The mean nearest-neighbour distance of Ru3WO8 (P2/m) was calculated with UPET at the PET-MAD-S 1.6 level for several values of the biaxial strain in the (001) plane, until a value of 1.941 Å was reached within 0.001 Å. The available settings are restricted to 0, +1.5, +3 and +4.5 %.

At 0 %, a value of 1.931 Å was obtained.

The value obtained so far was too low. Since stretching a crystal usually moves its atoms apart, the search moved to +3 %, which gave 1.940 Å. The deviation from the target of 1.941 Å is smaller than the tolerance, and the search was stopped at this point.